Using PBEsol in Quantum ESPRESSO 7.5, I search for the share of Se replaced by Te that gives PbSe (rock salt) a mean nearest-neighbour distance of 3.18 Å, with a tolerance of 0.01 Å. Runs are possible at 0, 25, 50, 75 and 100 %, and at no settings outside this list.

I start at 50 %, which gives 3.14 Å. Since the result is too low and one point does not show the direction, I add a run at 0 %. It yields 3.05 Å. A linear estimate from the last two runs puts the target near 72 %, so I run at 75 %, the closest setting available. It gives 3.18 Å. The value is within the tolerance, which completes the search in three runs.